The bulk modulus of crystals that contain chlorine and how to select by it

Which of 13 crystals that contain chlorine has a bulk modulus of 25.8 GPa, to within 1.0 GPa? We calculate the bulk modulus for one candidate at a time, using PBEsol in GPAW 26.7.0. The table below lists, for each candidate, the volume per atom obtained in earlier calculations.

| candidate | structure | volume per atom (Å³) |
|---|---|---|
| K2SnCl6 | Fm-3m | 27.11 |
| Ca3PCl3 | Pm-3m | 25.42 |
| Rb2ZnNiCl6 | P-3m1 | 24.41 |
| CsScCl3 | cubic perovskite | 25.87 |
| SnPbSb2Cl2O4 | Amm2 | 17.96 |
| K2Na2HCl3 | I4/mmm | 25.04 |
| Li6IBrCl4 | Cmmm | 18.84 |
| BaCl2 | fluorite | 31.69 |
| NaAgCl2 | P4/mmm | 20.76 |
| KPbCl3 | cubic perovskite | 34.80 |
| Cs2ReCl6 | Fm-3m | 29.43 |
| Mg2PCl | P-6m2 | 22.43 |
| Na4BrCl3 | Pm-3m | 22.94 |

Earlier results for crystals that contain chlorine show that volume per atom and bulk modulus mostly move in opposite directions, so that a larger volume per atom tends to go with a smaller value of bulk modulus. We use this to guide the choice among the candidates. The search opens with K2SnCl6, whose bulk modulus is 15.4 GPa. This is too low, so we turn to a crystal with a smaller volume per atom: Na4BrCl3, whose volume per atom is 22.94 Å³. It gives 25.3 GPa. So the answer is Na4BrCl3, with 25.3 GPa, found after two runs.